**Finding the number of layers that gives SbBr3 (R-3) the right minimum direct gap**

This search looks for the number of layers that brings the minimum direct gap of SbBr3 (R-3) to 2.372 eV, to within 0.010 eV, using PBE+D3(BJ) in VASP. Runs are available at 1, 2, 3 and 4 layers and at no other settings.

Starting at 4 layers, the calculation returns 2.331 eV.

Since the opening run was already at an extreme setting and fell short, the search could only move in one direction from there. It turned next to 3 layers, which yields 2.365 eV.

That falls inside the tolerance, which brings the search to a close.